This section describes a search for the biaxial strain in the (001) plane at which the calculated volume per atom of Hf2Au (I4/mmm) equals 20.44 Å³ within 0.02 Å³. All runs used PBE as implemented in VASP 6.6.1. Runs are available at -1.5, -0.75, 0, +0.75 and +1.5 % and at no other settings.

The first run, at 0 %, gives 20.54 Å³. Because stretching a crystal usually gives it more volume, a result that is too high points towards -1.5 %. The calculation at that setting gives 20.31 Å³. The last two values, joined by a straight line, point to about -0.65 %. Since -0.75 % is the closest available setting, it was used next and gives 20.43 Å³. With the target of 20.44 Å³ now matched within the tolerance, the search ends after three runs.